**Screening crystals that contain tantalum for a target mean nearest-neighbour distance**

Out of 11 crystals that contain tantalum, the goal is one with a mean nearest-neighbour distance of 2.72 Å, within 0.02 Å. Candidates are calculated one after another with rev-vdW-DF2 in VASP. Here are the candidates with their mean atomic mass, which is known beforehand.

| candidate | structure | mean atomic mass (u) |
|---|---|---|
| Ta3Ge2Pb3C4 | P3m1 | 113 |
| TaWSe2S2 | P-6m2 | 98 |
| YTaSe4 | P-6m2 | 98 |
| TaWTe4 | P-6m2 | 146 |
| TaReMo2S8 | Pmm2 | 68 |
| TiTa2MoS8 | Pmm2 | 64 |
| Ta2NbN3 | R32 | 83 |
| Hf2TaSe6 | P-3m1 | 112 |
| TaTeS | P-6m2 | 114 |
| Ta3WTe7S | Pm | 138 |
| TaReTe4 | P-6m2 | 146 |

For crystals that contain tantalum, previous results suggest that the mean atomic mass and the mean nearest-neighbour distance tend to rise together. So a candidate with a higher mean atomic mass is likely to have a larger mean nearest-neighbour distance as well.

Starting with Ta3Ge2Pb3C4, the result is 2.22 Å.

We are below the target, so I chose TaWTe4, which has a higher mean atomic mass (146 u). The calculation gives 2.77 Å.

To bring the value down, the next candidate needs a lower mean atomic mass. That is Ta3WTe7S, with 138 u, which gives 2.73 Å.

So this crystal is the one, found after three runs.